Calculations with PET-OMat-S in UPET 0.3.1 were used to locate the strain along [001] under uniaxial stress at which the uniaxial stress of W3MoO12 (Pmm2) came to -4.889 GPa, within 0.900 GPa. Only the settings -3, -1.5, +1.5 and +3 % were available for the calculations.

At +1.5 %, the initial run resulted in 2.359 GPa. It is known that more stretching needs more tensile stress. As the current value was too high, -1.5 % was tried next and yielded -4.876 GPa. The target of -4.889 GPa was thus met within the tolerance, and no further runs were made.